Calculations with PBE+D4 in CP2K 2026.2 are used to determine the shear strain between [0001] and [1-100] at which the mean nearest-neighbour distance of BiTe (P-3m1) comes to 3.089 Å, within a tolerance of 0.002 Å. The calculations, however, can only be carried out at 0, +1.5, +3 and +4.5 %, and at no other settings.

The first run, at 0 %, gives 3.111 Å.

With the first setting at the end of the range giving a value that is too high, there is only one direction left in which to look. The search therefore continues with +1.5 %, which yields 3.104 Å.

If the last two results are joined by a straight line, the target falls at about +4.7 %. The closest setting on offer is +4.5 %, which gives 3.086 Å.

Because the target falls between the values found at +1.5 % and +4.5 %, we next try +3 %, which gives 3.095 Å.

The search ends without a suitable setting. The results for the neighbouring settings +3 % and +4.5 % lie on either side of the target of 3.089 Å, but neither falls within the tolerance. The closer of the two is +4.5 %, with 3.086 Å, and a straight line between the two results would reach the target at about +4.0 %.